Problem: which of 12 crystals that contain oxygen has a mean nearest-neighbour distance of 1.8262 Å, within 0.0200 Å? I calculate the mean nearest-neighbour distance with PET-OMat-S in UPET 0.3.1, one candidate at a time.

The table lists the mean atomic mass, which I already have for all candidates.

```
candidate   structure  mean atomic mass (u)
Ba2CuB6O12        R-3                    28
TiSiO4           Cmmm                    23
Y2O3             R-3c                    45
SiGeSn2O8         I-4                    39
Mg6CdFeO8      P4/mmm                    28
YNbO4            P2_1                    41
K2CdSe2O6        R-3m                    40
Lu2VAsO8        I-4m2                    50
SnO2             Pbca                    50
NbFeSn2O6      P4/mmm                    48
BaNaZrBiO6      F-43m                    56
Sr2IrO4        I4/mmm                    62
```

Earlier results for crystals that contain oxygen show that those with a higher mean atomic mass mostly have a larger mean nearest-neighbour distance. I use this to choose the next candidate.

My first choice is Mg6CdFeO8, which gives 2.1340 Å. Too high. I move to a lower mean atomic mass and choose TiSiO4 (23 u), which gives 1.8398 Å. This crystal is the answer, and I need no further candidates.